To find out which thickness of a film with (111) faces brought the mean nearest-neighbour distance of CeB6 (Pm-3m) to 1.785 Å (within 0.001 Å), I did a series of calculations in SevenNet 0.13.0 with SevenNet-0. The set of settings open to calculation was 4.8, 7.1, 9.5 and 11.9 Å, and nothing else.

The starting point was 9.5 Å, and the run there gave 1.787 Å. Too high, and one point was not enough to know the direction. A second run at 4.8 Å gave 1.770 Å.

Between 4.8 Å and 9.5 Å the result crossed the target, so I picked 7.1 Å in that range. The result was 1.785 Å. That met the target: at 7.1 Å the value was 1.785 Å, against 1.785 Å, after three runs in total.